For Li8PbO6 (R-3), the aim is a band gap of 4.11 eV, within 0.01 eV, by adjusting the biaxial strain in the (11-20) plane. Each run is calculated with HSE06@PBE in GPAW 26.7.0. All structures used here had previously been relaxed with PBEsol. No settings other than -3, -2, -1 and 0 % were accessible to the calculations.

The first run, at 0 %, gives 4.03 eV.

The value from the first run, made at an extreme setting, lies below the target. With the search thus confined to one side, −2 % follows and gives 4.17 eV.

A straight line through the last two runs reaches the target at about −1.1 %. The nearest available setting, −1 %, gives 4.11 eV.

The search thus ends after three runs, the target of 4.11 eV being met within the tolerance.